### Finding the strain along [11-20] under uniaxial stress that gives AlInP2 (R3m) a chosen uniaxial stress

We want to know the strain along [11-20] under uniaxial stress at which AlInP2 (R3m) has a uniaxial stress of 1.1 GPa, to within 0.3 GPa. The runs below were done with LDA in the unnamed plane-wave code. Keep in mind that runs exist for -2.4, -1.2, +1.2 and +2.4 % only.

The first run, at +2.4 %, gives 2.4 GPa.

Given that the value is too high and that more stretching needs more tensile stress, the appropriate next setting is -1.2 %. It yields -1.3 GPa.

A straight line through the last two runs reaches the target at about +1.1 %. The nearest setting available is +1.2 %, which gives 1.2 GPa.

Since this is within the tolerance, the search is complete.